**Identification of a crystal with a specified formation energy among crystals that contain indium**

The aim is to identify which of 14 crystals that contain indium has a formation energy of -2.18 eV/atom, within 0.08 eV/atom. The formation energy is calculated for one candidate at a time with PBE+U in VASP.

For guidance, the mean atomic mass of every candidate, known in advance, is tabulated below.

| candidate | mean atomic mass (u) |
|---|---|
| Eu2InAu2 (P4/mbm) | 162.5 |
| Gd5In11Ni6 (Cmmm) | 109.2 |
| InFeHg4O7 (P6_3/mmc) | 83.5 |
| CsVInO4 (Imm2) | 51.8 |
| V2InO5 (Pmmn) | 37.1 |
| Gd2InAg2 (P4/mbm) | 129.0 |
| InFeF6 (P4_2nm) | 35.6 |
| Eu2Zn5In (Cmcm) | 93.2 |
| Cr3In4FeO8 (R-3m) | 49.9 |
| EuInIr (Pnma) | 153.0 |
| Gd12In3Fe2 (I4/mmm) | 137.8 |
| GdIn4Ir (P2_1/m) | 134.8 |
| Ca2EuInN3 (Cmcm) | 55.6 |
| Mn4Al2In3O14 (P321) | 36.6 |

Earlier results for crystals that contain indium show that those with a higher mean atomic mass mostly have a higher formation energy. This is used to guide the choice of candidates.

EuInIr was calculated first and yielded -0.41 eV/atom. Since the value was above the target, Ca2EuInN3 was tried next, with a lower mean atomic mass of 55.6 u. The result was -0.71 eV/atom. To bring the value down, the search moved to a lower mean atomic mass: InFeF6, with 35.6 u, gave -2.72 eV/atom. Joining the last two results by a straight line, the target corresponds to a mean atomic mass of approximately 41.0 u. The calculation for V2InO5, the nearest remaining candidate at 37.1 u, gave -2.18 eV/atom. With this result inside the tolerance, the search among the crystals was concluded after four runs.